### HgS (rock salt): matching a target shortest interatomic distance through the pressure

Our goal was a shortest interatomic distance of 2.737 Å, within 0.004 Å, for HgS (rock salt). The question was which pressure gave this, and we found out by calculation with PBEsol in the unnamed plane-wave code. We could only run calculations at -2, -1, 0, 0.9, 2.1, 4.5, 9, 15, 22.5 and 30 GPa, so we limited the search to these settings.

At 0 GPa, the first calculation gave 2.726 Å. We were too low at this stage. Since pressure usually brings the atoms closer together, we moved to −1 GPa, on the side that should correct this. That run gave 2.737 Å. The value lay within the tolerance, and the search was complete after two runs.